Here is how I searched the 11 crystals that contain nitrogen for one with a bulk modulus of 213.4 GPa, to within 5.0 GPa. Each bulk modulus was calculated separately with PET-OMat-S in UPET. The table below lists the volume per atom of each candidate, taken from earlier calculations.

```
candidate   structure  volume per atom (Å³)
HfTa2NbN4        Pmm2                 11.19
TaNbN            P3m1                 13.73
Al3BN4          P-43m                  9.40
AlIn6As2N5        R3m                 18.38
MgCrN2       P6_3/mmc                  8.62
SrZrN2           R-3m                 14.74
Zr3Hf2NbN6       P3m1                 11.77
Zr4Al2CN        P-31m                 17.00
Zr6CN5           P2/m                 12.30
Hf2MoCN2         Imm2                 11.43
Pt3N           P6_322                 13.98
```

For crystals that contain nitrogen, earlier results show the volume per atom and bulk modulus mostly move in opposite directions: where the volume per atom is larger, the bulk modulus is mostly lower. That guided the choice.

To begin with I took AlIn6As2N5, which gave 87.9 GPa. To bring the value up, the next candidate needed a smaller volume per atom, so I took Zr6CN5 (12.30 Å³), which gave 232.8 GPa. A straight line through the last two results puts the target at a volume per atom of about 13.11 Å³. Of the crystals left, TaNbN comes nearest, at 13.73 Å³, and it gave 234.9 GPa. The result for TaNbN moved away from the target, against the rule of thumb, so the volume per atom is clearly not all that counts. I carried on with the search from there. Since the result was above the target, I moved to SrZrN2, with a larger volume per atom of 14.74 Å³, and got 145.2 GPa. From a straight line through the last two results I estimated a volume per atom of about 13.97 Å³, and Pt3N, at 13.98 Å³, was the closest one still untried. Its result was 216.6 GPa. This time the result was 216.6 GPa for Pt3N, close enough to 213.4 GPa, and five runs had been enough.